### Finding the biaxial strain in the (0001) plane at which Zn2GeSnO6 (R3) reaches a target density

For Zn2GeSnO6 (R3), we look for the biaxial strain in the (0001) plane that gives a density of 6.54 g/cm³ within 0.01 g/cm³. Each run is a calculation with MACE-MPA-0 in MACE. Runs are available at -1.6, -0.8, 0, +0.8 and +1.6 % and at no other settings.

The first run, at +0.8 %, gives 6.36 g/cm³. It is known that stretching a crystal usually lowers its density. With the present value too low, the search therefore continues with −0.8 %, and the result is 6.48 g/cm³.

A straight line through the last two runs reaches the target at about −1.60 %. The nearest available setting is −1.6 %, which gives 6.54 g/cm³. Since this is within the tolerance, the search is complete.